From a pool of 10 crystals of three elements, one candidate at a time is calculated with vdW-DF2 in SIESTA 5.4.2, with the goal of finding a band gap of 0.583 eV to within 0.030 eV. Structural relaxation was carried out beforehand at the rVV10 level. The candidates and their known values of the mean atomic mass are given in the following table.

| candidate | mean atomic mass (u) |
|---|---|
| SnSb2Te4 (R-3m) | 125 |
| ZnCoSe2 (P-4m2) | 71 |
| ZnCoTe2 (P-4m2) | 95 |
| SnPbO2 (I-4m2) | 89 |
| Mo2Te3Se (P3m1) | 109 |
| Au2Ge2Te5 (P3m1) | 131 |
| TiSnSe4 (P2/m) | 80 |
| ZnCoS2 (P-4m2) | 47 |
| Au2Ge2Te5 (P-3m1) | 131 |
| CrMo3O12 (Pm) | 33 |

Earlier results for crystals of three elements indicate that those with a higher mean atomic mass mostly have a smaller band gap, and this trend guides the choice of candidates.

The initial calculation, for Au2Ge2Te5 (P3m1), returns a band gap of 0.000 eV.

Since the result lies below the target, the next candidate should have a lower mean atomic mass. The choice is ZnCoSe2 (71 u), giving 0.589 eV.

This crystal therefore meets the criterion of 0.583 eV, and the search concludes after two runs.